At which pressure does the lattice parameter a of AlGaBN3 (Cm) reach 10.59 Å, to within 0.02 Å? Calculations with rev-vdW-DF2 in VASP can answer that. Here the choice is restricted: a run can be set up at 0, 4, 8 and 16 GPa, but nowhere else.

The first run, at 8 GPa, gives 10.41 Å. The result so far is too low, and physics points the way: pressure usually shortens the lattice parameters. Moving accordingly to 4 GPa gives 10.50 Å.

Drawing a straight line through the last two results points to roughly 0.0 GPa. The closest setting on offer, 0 GPa, yields 10.59 Å. That is within the tolerance, so the search ends after three runs.

The table below lists every run described above, in the order in which it was made.

| pressure (GPa) | a (Å) |
|---|---|
| 8 | 10.41 |
| 4 | 10.50 |
| 0 | 10.59 |